### A target volume per atom among crystals of space group P4/mmm

This exercise looks for a volume per atom of 12.6 Å³, within 0.7 Å³, among 9 crystals of space group P4/mmm. Candidates are run one after the other with PBE in CP2K 2026.2. The mean atomic mass of every candidate is already known and is listed below.

```json
[
  {"candidate": "NbCrSiC", "mean atomic mass (u)": 46.25},
  {"candidate": "Cd2SbI", "mean atomic mass (u)": 118.37},
  {"candidate": "BaZrAl6", "mean atomic mass (u)": 48.81},
  {"candidate": "SrAl2PbO6", "mean atomic mass (u)": 44.48},
  {"candidate": "Y3InN4", "mean atomic mass (u)": 54.70},
  {"candidate": "Ba3Ti2SnO9", "mean atomic mass (u)": 51.36},
  {"candidate": "CuRe", "mean atomic mass (u)": 124.88},
  {"candidate": "LaSnPb2", "mean atomic mass (u)": 168.00},
  {"candidate": "Nb3Co12Mo", "mean atomic mass (u)": 67.62}
]
```

Earlier results for crystals of space group P4/mmm suggest a rule. Those with a higher mean atomic mass mostly show a larger volume per atom, and this steers the choice.

1. Starting with SrAl2PbO6, we get 11.2 Å³.
2. We need a higher value and therefore a higher mean atomic mass. The next candidate, Ba3Ti2SnO9 (51.36 u), yields 13.8 Å³.
3. The result exceeds the target. We pick a crystal with a lower mean atomic mass, NbCrSiC at 46.25 u, and obtain 13.0 Å³.

The result matches the target of 12.6 Å³, so this is the crystal sought. The search ends after three runs.